The goal is a mean nearest-neighbour distance of 2.3052 Å for Fe2PBr (R-3m), within 0.0020 Å. We vary the pressure and calculate with PBEsol in VASP. Calculations are available only at 0, 3, 6 and 9 GPa.

A first run at 0 GPa yields 2.3216 Å. The current result is too high. It is known that pressure usually brings the atoms closer together. The search therefore moves to 3 GPa, which gives 2.3051 Å. This meets the target of 2.3052 Å: at 3 GPa, the value is 2.3051 Å. The search took two runs. An interpolation between the runs places exactly 2.3052 Å at about 2.98 GPa.